WMo5 (P2/m): adjusting strain along [100] under uniaxial stress to reach a set mean nearest-neighbour distance

The mean nearest-neighbour distance of WMo5 (P2/m) should come to 2.7225 Å, within 0.0020 Å. The strain along [100] under uniaxial stress that achieves this is sought with EAM in LAMMPS. The available settings are -1.5, -1, -0.5 and 0 %, and nothing in between can be run.

Starting at −1 % yields 2.7053 Å. So far the result is too low, and stretching a crystal usually moves its atoms apart. That points to −0.5 %, which gives 2.7190 Å. Going the same way, the search continues at 0 %. Result: 2.7289 Å. Between −0.5 % and 0 %, two neighbouring settings, the result passes 2.7225 Å. Neither is close enough. −0.5 % is nearest, with 2.7190 Å. By a straight line, the target would be reached at about −0.32 %.